The search is for one of 13 crystals that contain lead with a bulk modulus of 142 GPa, give or take 5 GPa. Each candidate is calculated in turn with PBEsol in VASP.

Earlier calculations already give the volume per atom of each candidate, as listed below.

\begin{tabular}{lrr}
\hline
candidate & structure & volume per atom (Å³) \\
\hline
BaSn2PbO6 & Pmm2 & 13.96 \\
BaPbH6 & R-3m & 13.16 \\
CdPbTe2 & R-3m & 30.09 \\
ZnPbP2 & P-4m2 & 23.52 \\
ScPb2SbO6 & P4/mmm & 13.31 \\
SiPb2 & fluorite & 28.43 \\
LaAlPbO4 & I4mm & 12.77 \\
TiNbPb2O6 & P4/mmm & 12.64 \\
SnPb3Se4 & Cmmm & 27.87 \\
CdPb3S4 & R-3m & 24.10 \\
ZrCuPb2 & P4/nmm & 21.16 \\
CsPbF3 & cubic perovskite & 22.25 \\
PbSb2O6 & P-31m & 14.69 \\
\hline
\end{tabular}

Past results for crystals that contain lead point the way, since a larger volume per atom in these crystals has mostly come with a lower bulk modulus.

The first candidate is ScPb2SbO6, with a bulk modulus of 158 GPa.

That is too high, so the next pick has a larger volume per atom: PbSb2O6, at 14.69 Å³. It gives 102 GPa.

The linear estimate from the last two results is a volume per atom of about 13.70 Å³. That makes BaSn2PbO6, with 13.96 Å³, the nearest remaining match, and it gives 140 GPa.

So this is the crystal we set out to find, and it took three runs to get there.